Searching among crystals of three elements for a chosen Debye temperature

Our question is which of 14 crystals of three elements has a Debye temperature of 196.0 K, allowing a tolerance of 20.0 K. We calculate the Debye temperature with MACE-MPA-0 in MACE 0.3.16, one candidate after another. Earlier calculations have already provided the volume per atom for every candidate, as shown in the table below.

```
candidate,volume per atom (Å³)
ScInN2 (P-4m2),15.397
CoNiMo (I4mm),12.503
Al2CoNi2 (I4/mmm),11.590
CoPtSi (Pm),12.986
Sc2AsSe (R-3m),20.653
ZrVN2 (P4/mmm),10.759
VMo2N3 (Cmc2_1),9.650
Co2Ni2Cu (R-3m),11.104
TiCo4Mo (F-43m),12.253
PdPt5Sn8 (P2/m),21.867
CaGeO3 (cubic perovskite),10.862
Fe2NiPt (P2/m),12.883
Ba3Au2O6 (I4/mmm),17.566
NaBSe2 (Amm2),25.422
```

A helpful pattern comes from earlier results for crystals of three elements: when the volume per atom is larger, the Debye temperature is mostly lower. We use this to decide where to look.

Our first choice is VMo2N3. Its Debye temperature turns out to be 682.8 K. This is too high, so we next try a crystal with a larger volume per atom: PdPt5Sn8, whose volume per atom is 21.867 Å³. It gives 189.9 K. That is close enough to 196.0 K, which makes this crystal the one we wanted. We needed two runs to find it.